We searched 14 crystals that contain antimony for one with an effective electron mass of 0.04 mₑ (within 0.01 mₑ). Candidates were calculated one after another with PBEsol in the unnamed code. The table below lists the minimum direct gap of each candidate, taken from earlier calculations.

```
candidate    structure  minimum direct gap (eV)
Al2GaInSbP3         P1                    0.657
TaSbO4            Cmmm                    0.904
Al5Sb2As3         Imm2                    0.660
B6Sb5P            P31m                    1.002
Al3In3Sb5As       Pmm2                    0.360
Sc2NbSbO8           Cm                    3.534
Ca6BiSbN2        Fm-3m                    0.324
AlGa2Sb2As      C222_1                    0.363
Al4SbAs2P         P3m1                    0.495
Al7Sb3As4          R3m                    0.492
NaSbTe2           P3m1                    0.440
SrCaMg4Sb4        P2/m                    0.788
Si2Sb2O7         Fd-3m                    2.530
Al3Sb2As          Imm2                    1.064
```

Earlier results for crystals that contain antimony showed that those with a larger minimum direct gap mostly have a larger effective electron mass. This guided the choice of candidates.

1. We started with Al2GaInSbP3, which gave 0.13 mₑ.
2. Too high. The next candidate, Al3In3Sb5As, had a smaller minimum direct gap of 0.360 eV and came out at 0.04 mₑ.

It was within the tolerance, so this crystal was the one sought and the search stopped.